Setting the formation energy of Ba2SrTi3O9 (Cmmm) by means of share of Ti replaced by Hf

Runs with MACE-MPA-0 in MACE are used to find the share of Ti replaced by Hf at which Ba2SrTi3O9 (Cmmm) reaches a formation energy of -3.4835 eV/atom. A deviation of up to 0.0200 eV/atom is accepted. Calculations are available only at 0, 33.3, 66.7 and 100 %.

The search starts at 0 %. The result is -3.2426 eV/atom. The first run used an extreme setting. Its value was too high. Only settings on one side remain. The next run uses 33.3 %. It gives -3.3275 eV/atom. By a straight line through the last two results, the target lies at about 94 %. Of the available settings, 100 % is nearest. It yields -3.5247 eV/atom. Between 33.3 % and 100 % the value passes the target. The next run is placed at 66.7 %. It gives -3.4257 eV/atom. Settings 66.7 % and 100 % are neighbours. One result lies above -3.4835 eV/atom, the other below it. Both are outside the tolerance. The closer result belongs to 100 % and is -3.5247 eV/atom. A linear estimate places the target at about 86 %.